Selecting, from crystals of space group Immm that contain nitrogen, a crystal of given bulk modulus

Calculations with MACE-MPA-0 in MACE 0.3.16 are used to find, among 13 crystals of space group Immm that contain nitrogen, a crystal with a bulk modulus of 251 GPa, within 5 GPa. The candidates are treated one at a time.

Values of the volume per atom, obtained in earlier calculations, are available for all candidates and are given below.

| candidate | volume per atom (Å³) |
|---|---|
| Y2Sc5N7 | 12.54 |
| Y2ScIn2N5 | 13.44 |
| Th2FeN3 | 14.30 |
| Ti3CN2 | 9.67 |
| Zr2MoN3 | 11.62 |
| LuY2N3 | 14.38 |
| Zr3V2N5 | 11.07 |
| Sc2InN3 | 11.89 |
| La2TaN3O | 14.95 |
| ZrTi2N3 | 10.55 |
| LuAl2N3 | 10.18 |
| Ti5C2N3 | 9.79 |
| Th2ZnN3 | 14.91 |

In selecting candidates, use is made of the observation, based on earlier results for crystals of space group Immm that contain nitrogen, that a larger volume per atom is mostly associated with a lower bulk modulus.

For Th2FeN3, the first crystal considered, the bulk modulus comes out as 181 GPa. To raise the result, a candidate with a smaller volume per atom is selected, namely Zr2MoN3 (11.62 Å³). It yields 248 GPa. With this result, the crystal sought has been found, the target of 251 GPa having been met after two runs.